**Search for a specified effective hole mass among crystals that contain nitrogen**

Calculations with PBEsol in SIESTA 5.4.2 are used to search 10 crystals that contain nitrogen for an effective hole mass of 0.29 mₑ, within 0.02 mₑ. One candidate is calculated at a time.

Earlier calculations provide the minimum direct gap for each candidate. These values are given in the following table.

```
candidate	structure	minimum direct gap (eV)
Al5BN6	R3	4.41
Hf2SiN4	I-42d	1.54
Li16Sb2N8O	R-3	2.43
Sc4In3N7	R3m	1.36
AlGaIn2N4	Cm	0.93
Al7GaN8	P3m1	3.62
Y2ScInN4	R-3m	1.43
Sc5InN6	C2/m	0.94
AlGaIn2N4	P3m1	0.70
AlC2N	P222_1	0.48
```

Within crystals that contain nitrogen, earlier results show a larger effective hole mass for most of those with a larger minimum direct gap. This serves as a guide in choosing among the candidates.

The initial candidate is Li16Sb2N8O, which gives 0.81 mₑ. To lower the result, the next crystal has a smaller minimum direct gap: AlGaIn2N4 (P3m1), at 0.70 eV. Its calculation gives 0.28 mₑ. The search is therefore complete, with this crystal as the result after two runs.